Finding the biaxial strain in the (001) plane that gives IrRu3O8 (C2/m) a chosen strain normal to the plane

The goal is a strain normal to the plane of −0.96 % for IrRu3O8 (C2/m), with a tolerance of 0.20 %. We vary the biaxial strain in the (001) plane and calculate each case with r2SCAN in VASP 6.6.1. The choice is restricted. Runs are possible at -1.5, -0.75, +0.75 and +1.5 %, and not at values in between.

The first run, at −0.75 %, gives 1.11 %.

Here the result is too high. Since a crystal that is stretched in a plane usually gets thinner across it, we can tell where to look rather than guess. The next run uses +1.5 %, and it yields −2.20 %.

Following the straight line through the last two runs leads to about +0.66 %. So the next run is at +0.75 %, which yields −1.10 %.

This meets the target of −0.96 % within the tolerance. The search took three runs.